This section determines, by PBEsol calculations in Quantum ESPRESSO, the biaxial strain in the (0001) plane for which the density of Li2ZrN2 (P-3m1) is 4.54 g/cm³, within 0.01 g/cm³. Runs are restricted to the settings -1.6, -0.8, 0, +0.8 and +1.6 %.

At 0 %, the first run yields 4.44 g/cm³. At this stage the result was too low. It is known that stretching a crystal usually lowers its density. Accordingly, the search moved to −1.6 %, where the calculated value was 4.54 g/cm³. As this is within the tolerance of the target value, no further runs were made. The search required two runs.